For WS2 (single layer), we look for the biaxial strain in its plane that brings the maximum zone-centre phonon frequency without LO shift to 440.6 cm⁻¹, allowing a tolerance of 2.0 cm⁻¹. Each run is a calculation with GFN1-xTB in tblite 0.8.0. The calculations are limited to a fixed set of settings, namely -1.5, 0, +1.5 and +3 %, and no values in between are available.

We begin at 0 % and obtain 450.0 cm⁻¹. The value is above the target. With a single point the direction is not yet known, so a second run follows at +3 %. It gives 429.4 cm⁻¹.

From a linear estimate based on the last two runs, the target should lie near +1.4 %. The run at +1.5 %, as close as the settings allow, gives 439.9 cm⁻¹. With this the target of 440.6 cm⁻¹ is reached within the tolerance, and the search ends after three runs.